# Finding the strain along [001] under uniaxial stress at which NiGe (Pnma) reaches a set uniaxial stress

Using LDA in CP2K, I search for the strain along [001] under uniaxial stress that gives NiGe (Pnma) a uniaxial stress of 2.403 GPa, with a tolerance of 0.300 GPa. In this workflow I am limited to the settings -2, -1, +1 and +2 %.

I start at +1 %, which gives 1.306 GPa. So far the result has been too low. More stretching needs more tensile stress, which is why I chose +2 % for the next run. The result was 2.463 GPa. With that, the target is met and no further runs are needed.